## Target band gap in crystals of space group R-3m that contain oxygen

Among 13 crystals of space group R-3m that contain oxygen, one with a band gap of 2.58 eV, within 0.10 eV, is sought. The band gap is obtained with PBE0 in VASP, one candidate per run. Before the present calculations, each structure was relaxed with PBEsol.

The candidates and their known mean atomic mass are as follows.

```
candidate     mean atomic mass (u)
Ca3Ta4SnO14                     54
LiCoO2                          24
CaTa4Sn3O14                     61
TiSi3O8                         22
ZnNi3O4                         38
Mg3ZnO4                         25
AgAu3O2                        122
Sr3Zr2Nb2O12                    43
InCuO2                          53
LaCuO2                          59
KCoO2                           33
NaCoO2                          28
Cu3AgO2                         55
```

The candidates are crystals of space group R-3m that contain oxygen. For such crystals of space group R-3m that contain oxygen, earlier results link a higher mean atomic mass with a smaller band gap in most cases. The choice relies on this link.

ZnNi3O4 is calculated first and gives 4.56 eV. The value exceeds the target, so the search moves to a higher mean atomic mass. CaTa4Sn3O14, at 61 u, gives 2.77 eV. To bring the value down, AgAu3O2 is calculated next, with a higher mean atomic mass of 122 u. It yields 2.54 eV. The result matches the target of 2.58 eV within the tolerance, so this crystal is the one sought.